The goal is a minimum optical phonon frequency of 54.17 cm⁻¹, within 6.00 cm⁻¹, and the candidates are 15 crystals that contain silicon. Calculations with r2SCAN in the unnamed plane-wave code are done for one candidate at a time.

The table below lists the bulk modulus of every candidate, taken from earlier calculations.

| candidate | structure | bulk modulus (GPa) |
|---|---|---|
| SiGe3 | P-4m2 | 78.1 |
| Si3Ge | P-4m2 | 90.8 |
| HfPtRuSi2 | I-4m2 | 213.8 |
| Si2GeSnO8 | Cmmm | 268.1 |
| ZrHfSiB | P4/mmm | 137.3 |
| Ir4SiGe3 | R3 | 230.6 |
| MnAl2Si | P6_3/mmc | 153.0 |
| Si3GeO8 | C2/m | 295.8 |
| Si11Ge | R3 | 94.9 |
| SiGeO4 | Cmmm | 282.6 |
| Cr3Si | Pm-3n | 268.5 |
| Si7Ge5 | P3m1 | 86.4 |
| WMo2Si6 | C222 | 227.0 |
| ZrTaSi2 | R-3m | 138.9 |
| Si3N4 | I-43d | 274.3 |

The selection is guided by a trend seen in earlier results for crystals that contain silicon: a higher bulk modulus mostly comes with a higher minimum optical phonon frequency.

Starting with Ir4SiGe3, the calculated minimum optical phonon frequency is 88.54 cm⁻¹. The result is above the target. We therefore move to a crystal with a lower bulk modulus, namely HfPtRuSi2 (213.8 GPa), which gives 80.24 cm⁻¹. A straight line through the last two results puts the target at a bulk modulus of about 161.0 GPa. Of the candidates left, MnAl2Si comes nearest, at 153.0 GPa, and it gives 162.03 cm⁻¹. For MnAl2Si, the value moved away from the target rather than toward it. The bulk modulus is therefore not all that counts, and the search goes on. Since the value is too high, the next choice is Si7Ge5, with a lower bulk modulus of 86.4 GPa. The result is 52.44 cm⁻¹. The result lies within the tolerance, which makes this the crystal the search set out to find.